Finding the thickness of a film with (001) faces that gives CaC2 (I4/mmm) a set minimum direct gap

At which thickness of a film with (001) faces does CaC2 (I4/mmm) reach a minimum direct gap of 3.150 eV, within 0.030 eV? HSE06 calculations in VASP answer this. Structures: relaxed with r2SCAN before these calculations. Runs are possible only at 6.3, 9.5, 12.7 and 15.8 Å.

The first run, at 12.7 Å, gives 3.061 eV.

Too low, and one run shows no direction, so a second run follows at 6.3 Å: 3.784 eV.

The results at 6.3 Å and 12.7 Å bracket the target, so 9.5 Å is tried next: 3.146 eV.

The result is close enough to 3.150 eV, so the search is complete after three runs.